**A crystal with a chosen change in volume per atom among point defects in crystals that contain arsenic**

Task: among 8 point defects in crystals that contain arsenic, find one with a change in volume per atom of −3.52 %, within 0.05 %. Method: GFN1-xTB. Program: tblite. One candidate per run.

The distance to the site's neighbours of every candidate is known from earlier calculations:

\begin{tabular}{lrrr}
\hline
candidate & crystal structure & defect & mean distance to neighbours (Å) \\
\hline
Ga6SbAs5 & P3m1 & Si-doped, cell of 36 atoms & 2.388 \\
Al5SbAs2P2 & R3m & Zn-doped, cell of 30 atoms & 2.542 \\
Al5GaAs3P3 & Cm & Sb-doped, cell of 24 atoms & 2.605 \\
AlGa3As3P & Amm2 & 8.33\% Cd & 2.668 \\
GaAs & zinc blende & B-doped, cell of 32 atoms & 2.168 \\
Al2GaAs3 & P3m1 & Sb-doped, cell of 24 atoms & 2.620 \\
Al3Ga4As7 & R3m & Cd-doped, cell of 42 atoms & 2.680 \\
InAs & zinc blende & 12.5\% Pb & 2.756 \\
\hline
\end{tabular}

Earlier data on point defects in crystals that contain arsenic: distance to the site's neighbours and change in volume per atom mostly rise together. So a larger distance to the site's neighbours points to a larger change in volume per atom. This guides the selection.

The first candidate, InAs with 12.5% Pb, gives 3.11 %. Above the target. Next candidate: B-doped GaAs, with a smaller distance to the site's neighbours of 2.168 Å. Result: −3.54 %. This is the crystal we were looking for. No further candidate is needed.